Target: a shear modulus of 24 GPa, within 1 GPa, among 12 crystals that contain lanthanum. Method: MACE-MPA-0 in MACE, one candidate per run. The following values of volume per atom come from earlier calculations on the candidates.

```
candidate,structure,volume per atom (Å³)
BaLaZn2Ge2,P-6m2,25.73
La4Sn2Pb,I-42d,33.90
LaO,rock salt,16.58
LaLuTl2S4,C2/m,27.84
La2TaNbO8,C2,14.20
ThLaZn4,Pmma,22.10
LaScB2Se6,R-3,25.71
LaRu2SbO6,R3,12.62
La4BiSbO4,P4/mmm,23.22
La8Se3S3N4,Pm,25.68
Li2LaIn,Heusler,22.16
La2B4BrClO8,P1,14.29
```

In earlier results for crystals that contain lanthanum, those with a larger volume per atom mostly had a lower shear modulus. This trend is used to decide which candidate to try next.

We start with LaRu2SbO6. Its shear modulus comes out as 35 GPa. Because the last result exceeds the target, LaO is taken next for its larger volume per atom of 16.58 Å³. Its result is 65 GPa. This runs against the rule of thumb: the result for LaO lies further from the target. The volume per atom is therefore not the only thing that matters, and the search proceeds. Because the last result exceeds the target, La4Sn2Pb is taken next for its larger volume per atom of 33.90 Å³. Its result is 23 GPa. This value satisfies the tolerance, and the search among the crystals stops with this one.